### Searching crystals that contain scandium for a given mean nearest-neighbour distance

The question here is which of 11 crystals that contain scandium has a mean nearest-neighbour distance of 2.1822 Å, within 0.0300 Å. We calculate the mean nearest-neighbour distance one candidate at a time with PET-MAD-S 1.6 in UPET 0.3.1. We don't have to calculate the mean atomic mass. It is already known for all candidates:

| candidate | structure | mean atomic mass (u) |
|---|---|---|
| Sc2GeTe2S2 | Imm2 | 68.84 |
| YSc3AlN5 | Imm2 | 32.08 |
| ScNbO4 | P-4m2 | 33.64 |
| Sc3GaN4 | P-6m2 | 32.58 |
| ScPb2PSe6 | Fm-3m | 96.42 |
| KSc2AgS4 | P2/m | 45.64 |
| Y2ScInN4 | I-4m2 | 49.20 |
| Lu2ScTl9 | P-3m1 | 186.19 |
| Sc2ZnPd | Heusler | 65.43 |
| Sc3InN4 | Pm-3m | 38.21 |
| Sc2GaN3 | P-3m1 | 33.61 |

Earlier results for crystals that contain scandium show that those with a higher mean atomic mass mostly have a larger mean nearest-neighbour distance, and we use this to guide the choice.

1. Our first choice is KSc2AgS4, and we get 2.6701 Å.
2. Too high. YSc3AlN5, whose mean atomic mass is 32.08 u, is lower in mean atomic mass and gives 2.1763 Å.

This is the one, so we stop the search here.